Which of 9 crystals of space group P-4m2 has a minimum direct gap of 3.1 eV, within 0.1 eV? We calculate the minimum direct gap one candidate at a time with PBE0 in PySCF 2.15.1. For the structures, we relied on a prior relaxation with PBEsol.

The mean atomic mass of each candidate is known beforehand and is shown below.

| candidate | mean atomic mass (u) |
|---|---|
| GaInN2 | 53.1 |
| Al3InSb2As2 | 73.6 |
| In3CuP2Te2 | 90.6 |
| CdHgS2 | 94.3 |
| GaInAs2 | 83.6 |
| GaInP2 | 61.6 |
| Al4Bi3As | 101.2 |
| GaAlP2 | 39.7 |
| GaAlSb2 | 85.1 |

Among crystals of space group P-4m2, a higher mean atomic mass has mostly gone with a smaller minimum direct gap in earlier results. We use that to guide the choice.

First up is In3CuP2Te2, with a minimum direct gap of 1.2 eV. That is too low, so a crystal with a lower mean atomic mass is next: GaAlP2, whose mean atomic mass is 39.7 u. It gives 3.1 eV. This is the crystal we were looking for, so the search stops here.